We determine, through calculations with PBEsol in VASP, the strain along [100] under uniaxial stress at which the volume per atom of Sr2TiNbO6 (I4/m) equals 12.42 Å³ within 0.01 Å³. Only the settings -2, -1, 0, +1 and +2 % were available for the calculations, and any answer must be drawn from them.

Starting at −1 %, the calculation returns 12.30 Å³. The value so far was too low. Because stretching a crystal usually gives it more volume, the next run used 0 %, which gave 12.36 Å³. From the last two runs, a linear estimate puts the target at roughly +1.0 %. At +1 %, the closest setting available, the result is 12.42 Å³. That is close enough to the target of 12.42 Å³, and the search is complete after three runs.